We want the biaxial strain in its plane that brings the maximum zone-centre phonon frequency without LO shift of BiSbSe3 (single layer) to 178 cm⁻¹, to within 1 cm⁻¹. Calculations with PBEsol in GPAW are used to find it. Only the settings 0, +1, +2 and +4 % can be used for runs.

Our first setting is +2 %. The result is 190 cm⁻¹. Since the result is too high and a single point says nothing about the direction, we add a run at 0 %, which gives 201 cm⁻¹. From a straight line through the last two points, the target should lie near +4.2 %. The nearest setting we can use is +4 %, and it gives 178 cm⁻¹. That is close enough to 178 cm⁻¹ to fall within the tolerance, and the search stops after three runs.